# Tuning the volume per atom of Ga5Sb3As2 (R3m) through the strain along [0001] under uniaxial stress

The aim is to find the strain along [0001] under uniaxial stress at which Ga5Sb3As2 (R3m) has a volume per atom of 25.727 Å³, to within 0.040 Å³. The runs use PET-OMAD-S in UPET. The choice is limited to -3, -1.5, 0, +1.5 and +3 %. Settings in between can't be run.

The search begins at 0 %, with a result of 26.160 Å³.

So far the result is too high. We know that stretching a crystal usually gives it more volume. That points to -1.5 %, which gives 25.946 Å³.

A straight line through the last two runs reaches the target at about -3.0 %. The nearest available setting is -3 %, which gives 25.739 Å³.

That is within the tolerance, so the search stops here.